### Searching among crystals that contain lithium for a crystal with a target band gap

The task is to find, among 12 crystals that contain lithium, one with a band gap of 1.6 eV ± 0.2 eV. Candidates are calculated one after another with WC in Elk 10.4.9. The structures used here had been relaxed beforehand with a different method, PBE.

The table gives the known mean atomic mass of all candidates.

| candidate | structure | mean atomic mass (u) |
|---|---|---|
| LiAu | CsCl type | 102 |
| LiCl | rock salt | 21 |
| NaLiTa2O4 | P-3m1 | 57 |
| LiAuSn | P6_3/mmc | 108 |
| Li2CdSiS4 | I-4 | 35 |
| LiCl | CsCl type | 21 |
| Li3SI | R3 | 36 |
| LiNiSi2 | Cmcm | 30 |
| LiHF2 | R-3m | 11 |
| Li2AuGe | F-43m | 71 |
| Li2ZnSnS4 | I-4 | 41 |
| LiInTe2 | P-4m2 | 94 |

Earlier results for crystals that contain lithium show that those with a higher mean atomic mass mostly have a smaller band gap. This guides the choice of the next candidate. The first candidate is Li2CdSiS4, with a band gap of 3.0 eV. The value is too high, so the search turns to a higher mean atomic mass: NaLiTa2O4, at 57 u, gives 1.5 eV. That is within the tolerance, so this is the crystal the search was meant to find.